### Crystals that contain chromium screened for a target net spin moment per atom

The task is to find, among 13 crystals that contain chromium, one whose net spin moment per atom equals 0.8 μB within 0.1 μB. Calculations with LDA in SIESTA 5.4.2 are done one candidate at a time. The table below gives the mean nearest-neighbour distance of each candidate, taken from earlier calculations.

```json
[
  {"candidate": "NbCrTe4 (P2/m)", "mean nearest-neighbour distance (Å)": 2.693},
  {"candidate": "MgCrPCl (R3m)", "mean nearest-neighbour distance (Å)": 2.479},
  {"candidate": "MnCr3Se4 (P2/m)", "mean nearest-neighbour distance (Å)": 2.538},
  {"candidate": "CrAuS2 (R-3m)", "mean nearest-neighbour distance (Å)": 2.309},
  {"candidate": "MnCr3Te4 (P2/m)", "mean nearest-neighbour distance (Å)": 2.733},
  {"candidate": "Cr2CuAgSe4 (Cm)", "mean nearest-neighbour distance (Å)": 2.432},
  {"candidate": "Cr2SbTe2 (P6_3/mmc)", "mean nearest-neighbour distance (Å)": 2.654},
  {"candidate": "ScCrGa2 (P4/mmm)", "mean nearest-neighbour distance (Å)": 2.643},
  {"candidate": "Li4Cr3NiO8 (R-3m)", "mean nearest-neighbour distance (Å)": 1.981},
  {"candidate": "CrAgP2Se6 (C2)", "mean nearest-neighbour distance (Å)": 2.316},
  {"candidate": "NaCrSe2 (R-3m)", "mean nearest-neighbour distance (Å)": 2.617},
  {"candidate": "Cr2TeSe (P4mm)", "mean nearest-neighbour distance (Å)": 2.455},
  {"candidate": "CrBiO3 (R3c)", "mean nearest-neighbour distance (Å)": 2.025}
]
```

For crystals that contain chromium, earlier results indicate that the mean nearest-neighbour distance and the net spin moment per atom tend to rise together. This informs which candidate to try.

We begin with CrAgP2Se6. The result is 0.3 μB. The value is too low. A larger mean nearest-neighbour distance is called for, so MnCr3Se4 comes next (2.538 Å). The result is 1.7 μB. Drawing a straight line through the last two points, we expect the target at a mean nearest-neighbour distance of roughly 2.395 Å. We take Cr2CuAgSe4 (2.432 Å), the nearest remaining. The result is 0.8 μB. The target is reached with Cr2CuAgSe4, at 0.8 μB. In total, three runs were needed.